The task is to determine the biaxial strain in the (11-20) plane that brings the mean nearest-neighbour distance of AlGaBiAs (R3m) to 2.532 Å within 0.001 Å. All runs use PET-OMAD-S in UPET. Runs are available only at the following settings: -0.5, 0, +0.5 and +1 %.

Run 1 at 0 %: 2.540 Å.

Value so far: too high. Known behaviour: stretching a crystal usually moves its atoms apart. Next setting: −0.5 %, result 2.532 Å.

This satisfies the tolerance, so no further runs are needed. Total: two runs.